The task is to find the pressure at which LaGa2Ni (Cmmm) has a mean nearest-neighbour distance of 2.54 Å, within 0.01 Å. The calculations use LDA in CP2K. Runs are possible only at 0, 3, 6 and 12 GPa.

The first run is at 12 GPa and gives 2.51 Å.

So far the value is too low. It is known that pressure usually brings the atoms closer together. This points to 6 GPa as the next setting. The result is 2.54 Å. At 6 GPa, the value of 2.54 Å meets the target of 2.54 Å.